We look for an elastic constant C33 of 109 GPa, within 10 GPa, among 10 crystals of space group I-4m2. The candidates are calculated one after the other with PET-OMat-S, run in UPET 0.3.1. Earlier calculations give the mean nearest-neighbour distance of each candidate. The table below lists these values.

```
candidate   mean nearest-neighbour distance (Å)
VSi2BiO8                                   1.74
Zn2Cd3TeS4                                 2.50
AlIn2As3                                   2.59
Si4SnC5                                    1.93
In5Sb3As2                                  2.77
AlGa2Sb3                                   2.69
Mg2HgTe2Se                                 2.73
Ga2InP3                                    2.43
GaB2SbAs2                                  2.24
CoNiPt2                                    2.64
```

A trend from earlier results guides the choice. Among crystals of space group I-4m2, those whose mean nearest-neighbour distance is larger mostly have an elastic constant C33 that is lower.

Our first calculation is for AlIn2As3. The elastic constant C33 is 77 GPa. That is too low, so next we pick a crystal with a smaller mean nearest-neighbour distance: Zn2Cd3TeS4, at 2.50 Å. It gives 70 GPa. The rule of thumb fails for Zn2Cd3TeS4. Its result lies further from the target, so the mean nearest-neighbour distance does not tell the whole story. We go on. We are below the target, so the next crystal should have a smaller mean nearest-neighbour distance. Ga2InP3 fits, with 2.43 Å, and gives 109 GPa. The result lies within the tolerance, so we have found the crystal we wanted after three runs.